Calculations with LDA in the unnamed plane-wave code are used to find the uniaxial strain along z at which the shortest interatomic distance of HgTe (zinc blende) comes to 2.804 Å, allowing a deviation of 0.002 Å. It should be understood that results can be obtained solely at -2.5, -1.5, -1, -0.5, 0, +0.5, +1, +1.5, +2, +2.5 and +3 %.

The first run, at 0 %, gives 2.787 Å. At this stage the result is too low. It is known that stretching a crystal usually moves its atoms apart, and the search therefore moves to +2.5 %, where the value is 2.810 Å. A straight line through the last two runs reaches the target at about +1.85 %. The nearest available setting is +2 %, which gives 2.805 Å. The result is thus close enough to the target, and the search is complete after three runs.